The aim is to determine the biaxial strain in the (100) plane at which the band gap of GeO2 (rutile) reaches 1.475 eV to within 0.020 eV. The question is addressed through calculations with RPBE in Elk. The crystal structures used in these calculations had previously been relaxed with PBE. Runs were possible at -1, 0, +1 and +2 % only, and the discussion below is confined to these settings.

A first run is made at 0 %, yielding 1.287 eV. Because the value is too low and one run does not show which way to move, a second setting, +2 %, is tried. The result there is 1.009 eV. Drawing a straight line through the two most recent results, the target would be met at approximately -1.4 %. The calculation is therefore made at -1 %, the nearest available setting, and gives 1.482 eV. This lies within the tolerance, and the search therefore ends after three runs.